Problem: for Ca3BN3 (P4/mmm), which share of Ca replaced by Zn brings the density to 2.71 g/cm³ within 0.10 g/cm³? Each trial is a MACE-MPA-0 calculation in MACE 0.3.16. The available settings are limited to 0, 33.3, 50, 83.3 and 100 %.

A first run at 50 % yields 3.81 g/cm³. The value is above the target, but one point gives no direction. A second run at 33.3 % gives 3.40 g/cm³.

A straight line through the last two runs reaches the target at about 5 %. The nearest available setting is 0 %, which gives 2.76 g/cm³. Close enough to 2.71 g/cm³, within the tolerance. Done.

The table below collects each run in turn, from first to last.

| share replaced (%) | density (g/cm³) |
|---|---|
| 50 | 3.81 |
| 33.3 | 3.40 |
| 0 | 2.76 |